Matching a desired formation energy within a set of crystals of space group P2/m that contain nitrogen

We want to find, among 11 crystals of space group P2/m that contain nitrogen, one whose formation energy is −1.2640 eV/atom to within 0.0200 eV/atom. Each candidate is calculated in turn with LDA in SIESTA.

Earlier calculations provide the mean nearest-neighbour distance of each candidate, and we list these values here.

```
candidate  mean nearest-neighbour distance (Å)
VMo3N4                                  2.0997
TaMo3N4                                 2.1593
YSc2InN4                                2.2575
BaSrBrN                                 2.8119
Sc2AlInN4                               2.1639
Nb7MoN8                                 2.1543
Y2GaInN4                                2.2824
NaScZn4N4                               2.0527
Y2ScInN4                                2.3138
Sc2GaInN4                               2.1966
NbMo3N4                                 2.1555
```

Since earlier results for crystals of space group P2/m that contain nitrogen show that a larger mean nearest-neighbour distance mostly goes with a lower formation energy, this trend serves as a guide in the search.

For Sc2AlInN4, the first candidate, the result is −1.6794 eV/atom. The value lies below the target, so the next candidate should have a smaller mean nearest-neighbour distance. We choose VMo3N4 (2.0997 Å) and obtain −1.2535 eV/atom. It matches the target of −1.2640 eV/atom, and the search stops with this crystal.